**A target Debye temperature among crystals of space group R3 that contain oxygen**

Target: a Debye temperature of 358 K, give or take 20 K. Candidates: 11 crystals of space group R3 that contain oxygen. Method: PBEsol in the unnamed plane-wave code, one crystal per run. Earlier calculations give the volume per atom for each candidate, as follows.

```
candidate      volume per atom (Å³)
LaScFeBiO6                     12.8
MgZnSi2O6                       8.9
MgZnGe2O6                       9.9
ScAl3O6                         9.2
ScAlIn2O6                      11.3
MgZnSn2O6                      11.4
AlGa3O6                         9.4
Mg2SiGeO6                       9.3
NaZr2BiO6                      13.5
BaScAlB2O7                     16.0
Li4TaNbVBiO12                  10.4
```

The choice is guided by earlier results for crystals of space group R3 that contain oxygen, in which a larger volume per atom mostly meant a lower Debye temperature.

The first run, for AlGa3O6, gives 673 K. Above target. Next is NaZr2BiO6, with a larger volume per atom of 13.5 Å³. Result: 436 K. Too high. So next a crystal with a larger volume per atom: BaScAlB2O7, whose volume per atom is 16.0 Å³. It gives 360 K. This is the crystal that was sought, with a value matching 358 K.